### Pressure as a route to a target density in LiFeS2O8 (C2/m)

For LiFeS2O8 (C2/m), we seek the pressure at which the density comes to 3.30 g/cm³ within 0.02 g/cm³, using PBEsol calculations in Quantum ESPRESSO. Calculations are available only at 0, 2, 4 and 6 GPa, so the answer must be chosen from these settings.

A first calculation at 0 GPa yields 3.08 g/cm³. The value so far is too low. Since pressure raises the density, the next run uses 4 GPa, which gives 3.42 g/cm³. A linear estimate from the last two results puts the target at about 2.6 GPa, so the run is made at 2 GPa, the closest setting available, and gives 3.29 g/cm³. This agrees with the target of 3.30 g/cm³ within the tolerance, so the search ends after three runs.